### Screening crystals that contain copper for a target elastic constant C13

To find which of 16 crystals that contain copper has an elastic constant C13 of 61.48 GPa within 4.00 GPa, candidates are calculated one at a time with PET-OMat-S in UPET. The following values of volume per atom come from earlier calculations on the candidates.

```
candidate   structure  volume per atom (Å³)
ScGaCu2Se4        I-4                23.632
Sc3AlCu2       P4/mmm                17.962
CoCu6Pt         P-6m2                12.325
RbGaCuN2        P-4m2                17.849
ScZn2CuSe4      I-42m                24.203
CuSbS2           R-3m                19.017
CoCuPdSn         P3m1                16.737
Al2Cu3Ag         P3m1                14.088
CuIrSbAs         P3m1                18.560
Al2CoCu2          R3m                13.041
Ta2Cu3         I4/mmm                14.413
Cu3Pd2           R-3m                13.392
TiAl3Cu          P3m1                16.649
CuAg3Sn4        P-3m1                23.009
CuIr             R-3m                13.445
Al3CoNiCu        P4mm                12.284
```

In earlier results for crystals that contain copper, volume per atom and elastic constant C13 have mostly moved in opposite directions, a larger volume per atom going with a lower elastic constant C13. This helps decide which candidate to try. First, CoCu6Pt is calculated. Its elastic constant C13 is 100.02 GPa. To bring the value down, a crystal with a larger volume per atom is chosen: CoCuPdSn, at 16.737 Å³. It gives 75.89 GPa. On a straight line through the two latest results, the target corresponds to a volume per atom near 19.372 Å³. Next is CuSbS2, the closest of those left at 19.017 Å³. It gives 58.92 GPa. With this result the target is met, and the search among the crystals is complete.